The question here is at which biaxial strain in the (001) plane the mean nearest-neighbour distance of ZrHf2TiO8 (P2) reaches 2.0168 Å, to within 0.0020 Å. We answer it with PET-MAD-S 1.6 calculations in UPET 0.3.1. Any answer must be taken from the settings that can actually be run, which are -2, -1, 0, +1 and +2 %.

At 0 %, the first value obtained is 2.0090 Å. The value so far is too low. Since stretching a crystal usually moves its atoms apart, the next run moves to +2 %, which gives 2.0264 Å. From a straight line through the last two runs, the target should lie near +0.9 %. A run at +1 %, the nearest setting on offer, gives 2.0175 Å. This meets the target of 2.0168 Å within the tolerance, so no further runs are needed.